How the biaxial strain in the (010) plane can bring MoB (Cmcm) to a wanted density

The aim of this part is to find the biaxial strain in the (010) plane at which the density of MoB (Cmcm) reaches 8.653 g/cm³, to within 0.010 g/cm³, using HSE06 calculations in the unnamed plane-wave code. Only the settings -0.5, 0, +0.5 and +1 % were available for the runs.

The first run, at 0 %, gives 8.736 g/cm³.

Physics gives a clear hint here: stretching a crystal usually lowers its density. With the value too high, the next setting to try was +1 %, and it produced 8.623 g/cm³.

A linear estimate from the last two runs puts the target near +0.73 %, so I chose the nearest available setting, +0.5 %, where the result is 8.680 g/cm³.

Neither +0.5 % nor +1 % meets the tolerance, although the target of 8.653 g/cm³ lies between their results and the two settings are neighbours. The closest result is 8.680 g/cm³, from +0.5 %. Drawing a straight line between both results gives about +0.74 % for the target.